Here's a search for the pressure at which AlH3 (R-3c) has a bulk modulus of 58.9 GPa (tolerance 4.0 GPa). All runs are PBEsol, done in Quantum ESPRESSO 7.5. We can only run at 0, 5, 10, 15 and 20 GPa, which means the closest match among those is the best we can report.

Starting at 0 GPa, the result is 37.5 GPa. That first value was too low, and because it came from the setting at the edge of the range, there's just one direction left to try. 5 GPa came next and gave 61.5 GPa. That's within the tolerance, so the search is done.